Calculations with LDA in VASP 6.6.1 are made, candidate by candidate, to find which of 10 crystals of space group Pm reaches a density of 10.26 g/cm³ within 0.30 g/cm³.

The mean atomic mass is already known for each candidate and is listed below.

| candidate | mean atomic mass (u) |
|---|---|
| Cu5AgSn2 | 83 |
| SiC2N4 | 15 |
| AlIn7As2P6 | 73 |
| HfSnTe2S2 | 103 |
| Mn3Mo3Sn2 | 86 |
| NiRuSiGe | 65 |
| CuAg5Sn2 | 105 |
| Si5GeN8 | 23 |
| Si5PbN8 | 33 |
| Si5SnN8 | 27 |

The choice is guided by earlier results for crystals of space group Pm, in which a higher mean atomic mass mostly came with a higher density.

The density of Cu5AgSn2, taken first, comes out as 9.72 g/cm³.

As the last value lies below the target, Mn3Mo3Sn2, with a higher mean atomic mass of 86 u, follows. It yields 9.97 g/cm³.

This is the crystal that was looked for. The search is concluded after two runs.